This search finds the shear strain between [110] and [001] that gives CeO2 (fluorite) a mean nearest-neighbour distance of 2.3537 Å, within 0.0020 Å. Each run is a PBE calculation in GPAW 26.7.0. Only the settings 0, +1.5, +3 and +4.5 % can be computed.

The search starts at 0 %, which gives 2.3686 Å.
An extreme setting was tried first and returned a value above the target. The search continues on the one side left, with +3 %, which gives 2.3382 Å.
A straight line through the two latest results meets the target near +1.5 %, so the next run uses +1.5 % and gives 2.3533 Å.
This matches the target within the tolerance. The search ends here, after three runs.